This section determines the shear strain between [110] and [001] that gives Sn (I4_1/amd) a Fermi velocity of 13.032 ×10⁵ m/s, within 0.020 ×10⁵ m/s, from LDA calculations in SIESTA 5.4.2. The available settings are limited to 0, +2.25, +4.5 and +6.75 %.

The first run, at 0 %, gives 13.104 ×10⁵ m/s. Because the first run already sits at the end of the available range and its result is too high, the search continues on the one remaining side with +2.25 %, which yields 13.030 ×10⁵ m/s. This satisfies the tolerance, and the search concludes. By interpolation, the value would equal 13.032 ×10⁵ m/s at approximately +2.19 %.